Among 11 crystals that contain zinc, we look for one with a formation energy within 0.050 eV/atom of -0.388 eV/atom. Calculations with PBE in VASP are run for one candidate at a time. Earlier calculations give the mean nearest-neighbour distance of each candidate, as listed in the table below.

| candidate | structure | mean nearest-neighbour distance (Å) |
|---|---|---|
| Mg4ZnCdAs4 | P-4m2 | 2.66 |
| Zn3GaAu3Sb | R3m | 2.68 |
| CaZn4Pd | Cmmm | 2.71 |
| Zn5SnS6 | P3m1 | 2.39 |
| CaZnPt2F12 | P-1 | 1.99 |
| Mg3Zn2Cd3S8 | C2/m | 2.61 |
| LiZn | Fd-3m | 2.67 |
| ZnPb3Te3Se | R3m | 2.89 |
| Zn4SeS3 | P-43m | 2.38 |
| ZnCd2S3 | Cmc2_1 | 2.43 |
| CaZn2Cd3O6 | P3m1 | 2.12 |

The choice is guided by earlier results for crystals that contain zinc, in which a larger mean nearest-neighbour distance mostly comes with a higher formation energy.

1. The search starts with LiZn, which gives -0.219 eV/atom.
2. To bring the value down, we pick a crystal whose mean nearest-neighbour distance is smaller: Mg3Zn2Cd3S8, at 2.61 Å. The result is -0.823 eV/atom.
3. The linear estimate from the last two results is a mean nearest-neighbour distance of about 2.65 Å. Of the crystals left, Mg4ZnCdAs4, at 2.66 Å, is nearest, and it gives -0.385 eV/atom.

The search is therefore complete after three runs, and this crystal is the answer.